## Screening of aluminium-doped crystals for a target substitution energy

Among 15 aluminium-doped crystals, a crystal with a substitution energy of -1.0 eV, within 0.2 eV, is sought. Candidates are calculated one after the other with PBE in VASP 6.6.1. Earlier calculations provide the change in volume per atom of every candidate, as shown below.

```
candidate,crystal structure,defect,change in volume (%)
Ga2CdSe4,I-4,"Al-doped, cell of 35 atoms",0.073
Si2N2O,Cmc2_1,"Al-doped, cell of 30 atoms",2.075
MgZn3O4,Amm2,"Al-doped, cell of 32 atoms",-0.210
MoSiC2,P3m1,"Al-doped, cell of 32 atoms",0.977
Si2Ge3SnN8,Pm,"Al-doped, cell of 28 atoms",0.500
Si3GeC2,I-4m2,"Al-doped, cell of 30 atoms",0.800
Mg4ZnO5,R-3m,"Al-doped, cell of 40 atoms",0.681
Sc4Ir7Si6,Im-3m,"Al-doped, cell of 34 atoms",0.467
Cu2ZnSnS4,I-4,"Al-doped, cell of 32 atoms",-1.944
ZnBe4Pd,F-43m,"Al-doped, cell of 24 atoms",0.144
Ge3N4,I-43d,"Al-doped, cell of 28 atoms",0.163
MgTe,wurtzite,"Al-doped, cell of 36 atoms",0.205
HfSiC2,P3m1,"Al-doped, cell of 32 atoms",1.148
Ga2CoO4,spinel,"Al-doped, cell of 28 atoms",-0.280
MgSiO3,R32,"Al-doped, cell of 40 atoms",1.201
```

For aluminium-doped crystals, it is known from earlier results that a larger change in volume per atom mostly goes with a higher substitution energy. Candidates are chosen with this in mind.

1. A first calculation was made for Al-doped Ga2CoO4, giving -3.6 eV.
2. The value is too low. The search moves to a larger change in volume per atom. For Al-doped MgSiO3, with 1.201 %, the result is 1.0 eV.
3. A linear estimate from the last two results places the target near a change in volume per atom of 0.557 %. The closest remaining candidate is Al-doped Si2Ge3SnN8, at 0.500 %, for which -1.4 eV was obtained.
4. The linear estimate based on the last two results is a change in volume per atom of about 0.617 %. Since Al-doped Mg4ZnO5, with 0.681 %, comes nearest among the remaining candidates, it was chosen, and -1.0 eV was found.

Since this crystal meets the target, it is taken as the result of the search, which required four runs.